For LaNiCu4 (Cmmm), the biaxial strain in the (001) plane is sought that yields a volume per atom of 15.24 Å³, with a tolerance of 0.03 Å³. Answers are obtained from CHGNet 0.3.0 calculations carried out with the chgnet package. The available runs are restricted to settings of -3, -2, -1 and 0 %.

The first run, at 0 %, gives 15.34 Å³. The value obtained so far is too high. Since stretching a crystal usually gives it more volume, the next run used -1 %, which gave 15.19 Å³. The target of 15.24 Å³ lies between the results for -1 % and 0 %, which are neighbouring settings, but neither result falls within the tolerance. The closer of the two is -1 %, at 15.19 Å³. Linear interpolation between them reaches the target at approximately -0.7 %.